We search for the biaxial strain in the (111) plane at which the in-plane stress of Li2S (antifluorite) reaches -1.8 GPa within 0.3 GPa, using PBEsol calculations in VASP 6.6.1. The available settings are limited to -2.4, -1.2, +1.2 and +2.4 %.

The first run, at -1.2 %, gives -1.3 GPa. The current value is too high. Since more stretching needs more tensile stress, the next run uses -2.4 % and gives -2.6 GPa. None of the available settings gives a result within the tolerance. The results for the neighbours -2.4 % and -1.2 % enclose the target of -1.8 GPa, and -1.2 % lies nearest with -1.3 GPa. Interpolating linearly between them gives roughly -1.7 % for the target.